Calculations with PBE in GPAW are used to identify which of 11 crystals that contain tungsten has a formation energy of -2.5605 eV/atom, to within 0.0400 eV/atom. They are done one candidate at a time. Earlier calculations give the mean nearest-neighbour distance for each candidate, as shown below.

| candidate | mean nearest-neighbour distance (Å) |
|---|---|
| WMoSi3Ge (Amm2) | 2.62 |
| W3Mo4 (C2/m) | 2.74 |
| NbWSiC (P4/mmm) | 2.39 |
| CrAl8W (C2/m) | 2.66 |
| HfWS8 (P422) | 2.27 |
| Ti2VWO8 (C2/m) | 1.96 |
| Al5CuRuW (P4/mmm) | 2.65 |
| TiNiWMo (F-43m) | 2.68 |
| Ta2NbWSe8 (P2/m) | 2.55 |
| CdW6SnSe6 (P-6) | 2.73 |
| TaWSb2 (P-6m2) | 2.76 |

For crystals that contain tungsten, earlier results indicate that a larger mean nearest-neighbour distance mostly goes with a higher formation energy, and the choice of candidates is guided by this. Starting with CdW6SnSe6, the formation energy is found to be -0.1353 eV/atom. This is too high, so a crystal with a smaller mean nearest-neighbour distance is chosen next: Ti2VWO8, with a mean nearest-neighbour distance of 1.96 Å. It gives -2.5527 eV/atom. With this value the target of -2.5605 eV/atom is met within the tolerance, and this crystal is taken as the one sought.